In this exercise, the thickness of a film with (10-10) faces is varied until the density of states near the Fermi level of HfMnGe (P-62m) lies within 0.010 states/eV per atom of 0.445 states/eV per atom. The density of states near the Fermi level is calculated with r2SCAN in the unnamed code. Before these calculations, the structures had been relaxed with another method, PBEsol. For this exercise, the available settings are limited to 5.7, 11.3, 17 and 22.6 Å.

The first run, at 11.3 Å, gives 0.595 states/eV per atom. At this point the result is too high, but one run cannot show the direction. A second run at 22.6 Å yields 0.447 states/eV per atom. This result lies within the tolerance, and the search ends here.